Among 12 crystals of space group P4/mmm, I searched for one with a mean nearest-neighbour distance within 0.02 Å of 2.68 Å, calculating the candidates one at a time with AM05 in VASP.

The known mean atomic mass of the candidates is as follows.

<table>
<tr><th>candidate</th><th>mean atomic mass (u)</th></tr>
<tr><td>TiGe2SnO6</td><td>40.8</td></tr>
<tr><td>MnFe2PdPt2</td><td>110.5</td></tr>
<tr><td>TiNbCN</td><td>41.7</td></tr>
<tr><td>NaLiSc2S4</td><td>31.0</td></tr>
<tr><td>GaPb2SbO6</td><td>70.2</td></tr>
<tr><td>Ga2NiPt</td><td>98.3</td></tr>
<tr><td>LaYN2</td><td>64.0</td></tr>
<tr><td>TiNbAl2Ni4</td><td>53.7</td></tr>
<tr><td>TiIn2MoO6</td><td>46.9</td></tr>
<tr><td>Al5RuW2</td><td>75.5</td></tr>
<tr><td>HfSnSO2</td><td>72.3</td></tr>
<tr><td>PdRuSi4</td><td>53.3</td></tr>
</table>

Among crystals of space group P4/mmm, earlier results show that those with a higher mean atomic mass mostly have a larger mean nearest-neighbour distance. I used this to guide the choice.

1. The first candidate is PdRuSi4, and its mean nearest-neighbour distance comes out as 2.44 Å.
2. That is too low, so I turned next to a crystal with a higher mean atomic mass: Al5RuW2, whose mean atomic mass is 75.5 u. It gives 2.68 Å.

This crystal is the one I was looking for.